Calculations with PBE in the unnamed plane-wave code determine at which thickness of a film with (11-20) faces the electron affinity of Y2O3 (P-3m1) comes to 1.556 eV within 0.003 eV. The available settings are limited to 5.5, 7.3, 9.2 and 11 Å.

The search begins at 11 Å, which gives 1.548 eV. The result at the extreme setting lies below the target, which leaves settings on a single side. Of these, 7.3 Å is the next to run, and it returns 1.640 eV. The target lies between the results at 7.3 Å and 11 Å, so we next run 9.2 Å, which lies between them. It gives 1.556 eV. The search therefore ends after three runs, since the result falls within the tolerance.